The aim was to find the biaxial strain in its plane at which the minimum direct gap of Mo3Te2Se3S (single layer) reached 1.338 eV, within 0.007 eV. This was answered with PBEsol calculations in VASP 6.6.1. Runs were possible only at the following settings: -0.5, 0, +0.5 and +1 %.

At 0 %, the first run gave 1.432 eV. The result exceeded the target, but a single run gave no direction. A second run at +0.5 % gave 1.384 eV.

A linear estimate from the last two runs put the target at about +0.98 %. The run was made at +1 %, the nearest available, and gave 1.335 eV. The result fell within the tolerance, and no further runs were needed.